This section searches 9 crystals that contain indium for one with an elastic constant C13 of 58.3 GPa, within 1.0 GPa, calculating one candidate at a time with PET-OMat-S in UPET. From earlier calculations, the volume per atom of every candidate is already known, as listed below.

| candidate | volume per atom (Å³) |
|---|---|
| InB3P4 (P-4m2) | 14.596 |
| In4NiCu (P4/mmm) | 20.779 |
| InFeBi2O6 (R3) | 13.920 |
| In4CoCu7 (P-3m1) | 14.950 |
| In4CuAu (I422) | 21.818 |
| GaInP2 (P3m1) | 23.643 |
| In2Ni3 (R-3m) | 15.490 |
| GaInBi2 (P3m1) | 37.165 |
| MnInPt (P6_3/mmc) | 17.549 |

Guiding the choice is a trend seen in earlier results for crystals that contain indium: a larger volume per atom mostly goes with a lower elastic constant C13.

The search begins with GaInBi2, which gives 17.6 GPa. Since the result is too low, the next candidate has a smaller volume per atom. In4CuAu, with 21.818 Å³, gives 58.0 GPa. The target of 58.3 GPa is met within the tolerance by this crystal, and no further candidates are needed.